Searching films with (010) faces for a wanted electron affinity

In this exercise, the electron affinity of 13 films with (010) faces is calculated one at a time with WC in SIESTA 5.4.2 until one comes within 0.060 eV of 3.003 eV. The crystal structures were relaxed beforehand with r2SCAN, a different method from the one used for these values. The table below lists the band gap of every candidate, taken from earlier calculations.

| candidate | crystal structure | film | band gap (eV) |
|---|---|---|---|
| Li2TiO3(010) | C2/c | 12.8 Å | 1.89 |
| Sc2Ge2Te4Se(010) | Cm | 5.8 Å | 1.34 |
| Ge2Sb2Te5(010) | Cm | 12.0 Å | 0.54 |
| ZnSnAsP(010) | Cc | 12.2 Å | 0.56 |
| In3SbAsP(010) | Cm | 6.6 Å | 0.46 |
| Al3GaIn2As3P3(010) | Cm | 12.1 Å | 1.15 |
| ScTaO4(010) | P2/c | 17.0 Å | 3.95 |
| Ge2TeSe(010) | Cm | 10.1 Å | 0.85 |
| AlGaInAs3(010) | Imm2 | 6.2 Å | 0.30 |
| CuPbAsO4(010) | P-1 | 11.4 Å | 2.08 |
| Sn2Te5(010) | C2/m | 8.6 Å | 0.68 |
| MgZnO2(010) | Pmc2_1 | 5.6 Å | 2.29 |
| Na5LiC6(010) | Imm2 | 18.2 Å | 3.29 |

To pick the next candidate, we use a trend seen in earlier results for films with (010) faces: a larger band gap mostly comes with a smaller electron affinity.

The first candidate is Na5LiC6(010), with an electron affinity of 1.191 eV.

With the value below the target, Ge2TeSe(010) is chosen for its smaller band gap of 0.85 eV. It yields 4.062 eV.

From a linear estimate based on the last two results, the target lies near a band gap of 1.75 eV. We take Li2TiO3(010) (1.89 eV) and get 4.356 eV.

The result for Li2TiO3(010) moved away from the target, against the rule of thumb, so band gap is not all that counts. The search goes on. With the value above the target, MgZnO2(010) is chosen for its larger band gap of 2.29 eV. It yields 3.043 eV.

Since the result lies within the tolerance, the search is over and this crystal is the one sought.